I ask which of 11 crystals of space group Pmm2 that contain germanium has a volume per atom of 13.8 Å³, within 0.5 Å³, and calculate the volume per atom for one candidate at a time with PBE in CP2K. Each candidate's mean atomic mass is given below. These values are known before the search starts.

```
candidate    mean atomic mass (u)
HfW2GeO10                   55.63
GaCu6Ge                     65.45
Ni2PtSi2Ge                  73.54
Ba2ZnGeO5                   54.74
Au6GeSn                    171.64
Si3GeSn4                    78.97
V2GeSnH2                    49.21
Ge4Te2SeS                   82.09
Ti2Ta2Si3Ge                 76.81
SiGe7                       67.06
Si3Ge3PbC                   65.17
```

Among crystals of space group Pmm2 that contain germanium, a higher mean atomic mass has mostly gone with a larger volume per atom in earlier results. I let this guide which candidate to try.

Beginning with GaCu6Ge, I get 12.9 Å³.

That is too low, so I turn to a crystal with a higher mean atomic mass: Ni2PtSi2Ge, whose mean atomic mass is 73.54 u. It gives 13.5 Å³.

This crystal meets the target of 13.8 Å³, so the search ends here.